For TiO2 (P2_1/c), the biaxial strain in the (001) plane that gives an in-plane stress of -6.06 GPa, within 0.60 GPa, is sought here with PBE in SIESTA. The accessible settings are limited to -1.6, -0.8, +0.8 and +1.6 %, and no intermediate values can be run.

The first run, at +0.8 %, gives 2.77 GPa. At this stage the value is too high. Given that more stretching needs more tensile stress, -0.8 % is the setting to try next, and it gives -3.08 GPa. A straight line through the last two runs reaches the target at about -1.62 %. The nearest available setting is -1.6 %, which gives -6.38 GPa. This meets the target of -6.06 GPa within the tolerance, and no further runs are needed after three runs.

Listed in the following table are all runs, in the order they were made.

```
strain (%),in-plane stress (GPa)
0.8,2.77
-0.8,-3.08
-1.6,-6.38
```